# Search over thickness of a film with (111) faces for a target band gap in K2Se (antifluorite)

This search looks for the thickness of a film with (111) faces that brings the band gap of K2Se (antifluorite) to 2.046 eV within 0.002 eV. All runs use LDA in GPAW. Runs are possible at 4.3, 8.6, 12.9 and 17.2 Å only, so the answer has to be one of these settings.

At 4.3 Å, the first run yields 1.946 eV.

Starting at the edge of the range produced a result that was too low. The search therefore continues on the one remaining side with 12.9 Å, for which the calculation gives 2.045 eV. Here the target of 2.046 eV is met within the tolerance, after two runs in total.